Calculations with PET-OMAD-S in UPET search 11 crystals that contain silver for an elastic constant C11 of 120 GPa, within 3 GPa. One candidate is calculated at a time.

Earlier calculations provide the formation energy of all candidates. They are collected in the table below.

```
candidate   structure  formation energy (eV/atom)
GaAgTeSe       P4/mmm                     −0.1601
AlAgAu            R3m                     −0.1604
ZrAg           P4/nmm                     −0.1482
TlAgSe2         I-42d                     −0.1475
ZnAg3      Cu3Au type                     −0.0473
AgInTe2           R3m                     −0.1616
AgMo3           Pm-3n                      0.3711
GaAg2BSe4         I-4                     −0.2381
AlCuAg           I4mm                     −0.1237
GaAgTeSe         P3m1                     −0.1436
CaLiAlAg        F-43m                     −0.1626
```

In crystals that contain silver, the formation energy and the elastic constant C11 mostly rise together, as earlier results show. Those with a higher formation energy thus tend to have a higher elastic constant C11. This guided the search. First, CaLiAlAg is tried. It gives an elastic constant C11 of 55 GPa. The result is too low. The next crystal, ZnAg3, has a higher formation energy of −0.0473 eV/atom. It yields 142 GPa. By a linear estimate, the target lies at a formation energy of about −0.0765 eV/atom. The nearest candidate left is AlCuAg (−0.1237 eV/atom). It gives 121 GPa. This crystal is therefore the one sought.